At what strain along [100] under uniaxial stress does V2O5 (P2_1/m) get a minimum optical phonon frequency of 92.9 cm⁻¹, within 0.4 cm⁻¹? Calculations with PET-MAD-S 1.6+D3(BJ) in UPET answer that. The available runs are at -1.2, 0, +1.2 and +2.4 %, and computing at any other setting was not possible.

I began at 0 % and got 97.2 cm⁻¹. To see which way to go from a value that is too high, a second run at -1.2 % is needed. It gives 101.6 cm⁻¹. From a linear estimate through the last two runs, the target should be near +1.2 %. The closest available setting, +1.2 %, gives 93.1 cm⁻¹. That matches 92.9 cm⁻¹ within tolerance, so the search is done.